From a pool of 12 crystals of space group P1, one candidate at a time is calculated with PBEsol in the unnamed code, with the goal of finding a transverse speed of sound of 1.844 km/s to within 0.090 km/s. For each candidate, the mean atomic mass is available in advance and is shown below.

```json
[
  {"candidate": "BeCu2GeTe3Se", "mean atomic mass (u)": 83.8},
  {"candidate": "YSc2In2N5", "mean atomic mass (u)": 47.8},
  {"candidate": "SiGe3N4O2", "mean atomic mass (u)": 33.4},
  {"candidate": "Zn2Cd4Te5S", "mean atomic mass (u)": 104.2},
  {"candidate": "Al3Ga3As4P2", "mean atomic mass (u)": 54.3},
  {"candidate": "AlGa3In2N6", "mean atomic mass (u)": 45.8},
  {"candidate": "Rb2Au2IBr5", "mean atomic mass (u)": 109.1},
  {"candidate": "MgZnCd2TeSe3", "mean atomic mass (u)": 84.9},
  {"candidate": "Zn6Te2Se3S", "mean atomic mass (u)": 76.4},
  {"candidate": "Sc7Ga5Ge6O30", "mean atomic mass (u)": 32.9},
  {"candidate": "Si8GeSn", "mean atomic mass (u)": 41.6},
  {"candidate": "MgGa2Te3Se", "mean atomic mass (u)": 89.4}
]
```

The choice of candidates is guided by the observation, from earlier results for crystals of space group P1, that a higher mean atomic mass tends to coincide with a lower transverse speed of sound.

For the first candidate, Al3Ga3As4P2, the calculated transverse speed of sound is 3.256 km/s. As this exceeds the target, a crystal with a higher mean atomic mass is chosen next: MgZnCd2TeSe3, with 84.9 u, which gives 1.820 km/s. As this matches the target within the tolerance, the crystal sought has been found and the search terminates.